We have 14 crystals that contain strontium, and we want the one whose elastic constant C12 comes to 84.8 GPa, give or take 3.0 GPa. Each candidate gets its own MACE-MPA-0 calculation in MACE. We start from what earlier calculations tell us about the formation energy of each candidate:

| candidate | formation energy (eV/atom) |
|---|---|
| Sr3GeSe (P3m1) | -0.87 |
| Sr3ZnO (Pm-3m) | -1.14 |
| Sr2ZrHfO6 (P4mm) | -3.44 |
| SrCaSb (I4/mmm) | -0.92 |
| Sr2Hf3PbO9 (P4/mmm) | -3.25 |
| SrHf2PbO6 (Fm-3m) | -3.12 |
| SrLi3AuSb2 (R3m) | -0.72 |
| BaSrHf2O6 (Fm-3m) | -3.52 |
| Sr2ZrSnO6 (Fm-3m) | -2.87 |
| Sr2TiBiO6 (P4/mmm) | -2.52 |
| Sr3HfSn2O9 (P4/mmm) | -2.74 |
| BaSrO4 (I422) | -1.86 |
| SrCaHf2O6 (Fm-3m) | -3.46 |
| SrPbO2 (P4/mmm) | -1.99 |

To choose the next candidate, we lean on earlier results for crystals that contain strontium, which show that those with a higher formation energy mostly have a lower elastic constant C12.

1. Our first choice is Sr2ZrHfO6, and we get 78.5 GPa.
2. As the result falls short of the target, BaSrHf2O6, with a lower formation energy of -3.52 eV/atom, is calculated next and gives 84.8 GPa.

This is the crystal we were looking for, so the search ends here.